At which pressure does the maximum zone-centre phonon frequency without LO shift of CaClF (P4/nmm) equal 336.3 cm⁻¹, within 3.0 cm⁻¹? PBEsol calculations in Quantum ESPRESSO are used to answer this. Runs are available at 0, 2.5, 5 and 10 GPa and at no intermediate or further settings.

A first run at 5 GPa results in 361.9 cm⁻¹.

The value is above the target, and the direction of change is not yet known, so a second run is done at 2.5 GPa, giving 349.3 cm⁻¹.

From the last two runs, a linear estimate gives roughly -0.1 GPa. The next run is therefore at 0 GPa, the nearest possible setting, and gives 336.4 cm⁻¹.

This is sufficiently close to the target of 336.3 cm⁻¹, so the search ends after three runs.

All runs described above are summarised in the following table in chronological order.

```
pressure (GPa),"max. phonon at Γ, no LO shift (cm⁻¹)"
5,361.9
2.5,349.3
0,336.4
```